Screening crystals that contain strontium for a target band gap

The aim is to find which of 10 crystals that contain strontium has a band gap of 1.82 eV, within 0.20 eV. The band gap is calculated with PBE in the unnamed code, one candidate at a time.

Earlier calculations provide the formation energy for every candidate. These values are collected in the following table.

<table>
<tr><th>candidate</th><th>structure</th><th>formation energy (eV/atom)</th></tr>
<tr><td>SrCa2F6</td><td>I4/mmm</td><td>−3.913</td></tr>
<tr><td>SrZrO3</td><td>I4/mcm</td><td>−3.279</td></tr>
<tr><td>BaSr3Sn4O12</td><td>P-42m</td><td>−2.176</td></tr>
<tr><td>SrMgCl4</td><td>Cmc2_1</td><td>−2.155</td></tr>
<tr><td>Ba2SrZr3O9</td><td>P4/mmm</td><td>−3.270</td></tr>
<tr><td>BaSrTi2O6</td><td>Fm-3m</td><td>−3.110</td></tr>
<tr><td>Sr2RuSnO6</td><td>P4/mmm</td><td>−1.927</td></tr>
<tr><td>SrHfTi2O6</td><td>R32</td><td>−2.891</td></tr>
<tr><td>SrSn2PbO6</td><td>P4mm</td><td>−1.737</td></tr>
<tr><td>Sr2HfTaO6</td><td>P4/mmm</td><td>−3.050</td></tr>
</table>

In earlier results for crystals that contain strontium, candidates with a higher formation energy have mostly had a smaller band gap. This is used here to narrow the choice.

Starting with Ba2SrZr3O9, we obtain 3.21 eV. The result lies above the target, so the next choice is SrHfTi2O6, with a higher formation energy of −2.891 eV/atom. This gives 0.00 eV. A straight line through the last two results puts the target at a formation energy of about −3.106 eV/atom. Of the crystals left, BaSrTi2O6 comes nearest (−3.110 eV/atom), and it gives 1.81 eV. This crystal meets the requirement, and the search is complete after three runs.